We searched for the biaxial strain in the (001) plane that brings the volume per atom of SiO2 (C2) to 17.433 Å³ within 0.030 Å³, calculating each setting with PBEsol in Quantum ESPRESSO. Calculations are available only at -2, -1, 0, +1 and +2 %, so the answer is limited to these settings.

Starting at 0 %, we obtain 17.194 Å³. So far the result is too low. Because stretching a crystal usually gives it more volume, the search continued with +1 % and obtained 17.360 Å³. Since the value moved toward the target without reaching it, we went on to +2 %, which yields 17.533 Å³. Since the target of 17.433 Å³ lies between the results for +1 % and +2 %, which are neighbours among the available settings, and neither is within the tolerance, the search finds no suitable setting. The best is +1 % with 17.360 Å³. A straight line through both results meets the target near +1.4 %.

For reference, the runs just described are summarised below in the order in which they were performed.

| strain (%) | volume per atom (Å³) |
|---|---|
| 0 | 17.194 |
| 1 | 17.360 |
| 2 | 17.533 |